Finding among single layers a crystal with a given ionisation energy

The aim is to find, among 12 single layers, a crystal with an ionisation energy of 6.47 eV, accepted within 0.10 eV. Each candidate is calculated separately with PBE0@PBE, using GPAW 26.7.0. The crystal structures used here were relaxed beforehand with PBE+D3(BJ).

The table below lists the band gap of each candidate, taken from earlier calculations.

\begin{tabular}{lr}
\hline
candidate & band gap (eV) \\
\hline
Zr2Se3S & 1.956 \\
ZrHf2Se6 & 1.940 \\
As2Te3 & 1.675 \\
Ge2AsP & 2.786 \\
LiIO4 & 5.448 \\
MgPb3I8 & 4.082 \\
GaS & 4.019 \\
CdMoTeO6 & 5.458 \\
Zr2HfSe6 & 1.906 \\
ZrHf2Se4S2 & 2.037 \\
Bi4Se3S3 & 2.175 \\
Zr3Se2S4 & 2.262 \\
\hline
\end{tabular}

Among single layers, a larger band gap has mostly gone with a higher ionisation energy in earlier results. This trend guides the choice of candidates.

The first calculation is for ZrHf2Se6. Its ionisation energy comes out as 6.24 eV.

The result is below the target. The search therefore moves to a crystal with a larger band gap, Zr3Se2S4 (2.262 eV), which gives 6.76 eV.

By a straight line through the two latest results, the target lies near a band gap of 2.082 eV. So next is ZrHf2Se4S2, at 2.037 eV: 6.45 eV.

The search is complete after three runs, because this crystal matches the target within the tolerance.